We seek the pressure at which PtReSe4 (P3m1) attains a lattice parameter a of 3.581 Å to within 0.003 Å, determining it through rev-vdW-DF2 calculations in VASP 6.6.1. Calculations are available only at 0, 1.5, 3 and 4.5 GPa, so the answer has to be drawn from these settings.

Starting at 0 GPa, one obtains 3.621 Å. The result so far was too high, and since pressure usually shortens the lattice parameters, the next run used 1.5 GPa, which gave 3.602 Å.

Linear estimation from the two most recent results places the target near 3.2 GPa. The closest setting on offer is 3 GPa, where the result is 3.583 Å. This lies within the tolerance, and the search ended there.